Log: transverse strain of SiGe (Pm) as a function of strain along [010] under uniaxial stress

I am searching for the strain along [010] under uniaxial stress that brings the transverse strain of SiGe (Pm) to -0.220 %, within 0.050 %. Each run is a SevenNet-0 calculation in SevenNet 0.13.0. I can only run the calculations at -1.6, -0.8, +0.8 and +1.6 %.

Run 1 at +1.6 %: -0.431 %. The current value is too low, and a crystal that is stretched in one direction usually shrinks across it. That points me to -0.8 %, which came out at 0.246 %. A straight line through the last two runs reaches the target at about +0.85 %. The nearest setting available is +0.8 %, which gives -0.210 %. Close enough to -0.220 %. Search done.